### Finding the biaxial strain in the (001) plane that gives TaVF (Cm) a target mean nearest-neighbour distance

This search looks for the biaxial strain in the (001) plane that brings the mean nearest-neighbour distance of TaVF (Cm) to 2.1388 Å within 0.0007 Å, using UPET 0.3.1 with PET-OMAD-S. The set of settings that can be run is fixed to 0, +1, +2 and +3 %.

Our first setting is 0 %, which gives 2.1422 Å.

With the first run at the end of the range already too high, every remaining candidate lies on one side. The workflow picks +1 % and obtains 2.1409 Å.

Going by a straight line through the two latest results, the target should be at roughly +2.6 %. So we take +3 %, the nearest available, and obtain 2.1337 Å.

A straight line through the last two runs reaches the target at about +1.6 %. The nearest available setting is +2 %, which gives 2.1373 Å.

Neither +1 % nor +2 % gives a result within the tolerance, although the target 2.1388 Å lies between them and no setting sits in between. We report +2 % as the closest, with 2.1373 Å. Drawing a straight line between the two results suggests the target would be reached near +1.6 %.